**How we set the band gap of ZnSnS2 (R3m) by changing the biaxial strain in the (0001) plane**

We wanted to find the biaxial strain in the (0001) plane at which ZnSnS2 (R3m) had a band gap of 1.880 eV, give or take 0.020 eV. For that we ran GLLB-SC in GPAW 26.7.0. All the crystal structures had been relaxed beforehand with rev-vdW-DF2, and those were the structures the calculations used. Only the settings -2.4, -1.2, 0, +1.2 and +2.4 % are admissible for the calculations.

Our first try was at 0 %, which came out at 1.962 eV. That was too high, and from one run we could not tell which way to move, so we ran a second one at +1.2 %. It gave 1.868 eV. This was close enough to 1.880 eV, so no further runs were needed. By interpolation between the runs, the setting for exactly 1.880 eV was about +1.05 %.